### Finding the biaxial strain in the (100) plane that gives K2PdCl4 (P4/mmm) the wanted mean nearest-neighbour distance

The question is simple to state: what biaxial strain in the (100) plane gives K2PdCl4 (P4/mmm) a mean nearest-neighbour distance of 2.5717 Å, to within 0.0010 Å? Calculations with PET-OMAD-S in UPET provide the answer. The settings at which I am able to carry out runs are 0, +1.2, +2.4 and +3.6 %.

A run at +1.2 % comes first, and it yields 2.5640 Å. My result is too low at this point. Since stretching a crystal usually moves its atoms apart, the next setting should be +3.6 %. It gives 2.5786 Å. From the last two runs, a straight line suggests about +2.5 %. I take +2.4 %, the nearest available setting, which gives 2.5712 Å. With this I have reached 2.5717 Å within the tolerance, after three runs in all.

The following table gives all of these runs in the order in which I made them.

```
strain (%)  mean nearest-neighbour distance (Å)
1.2                                      2.5640
3.6                                      2.5786
2.4                                      2.5712
```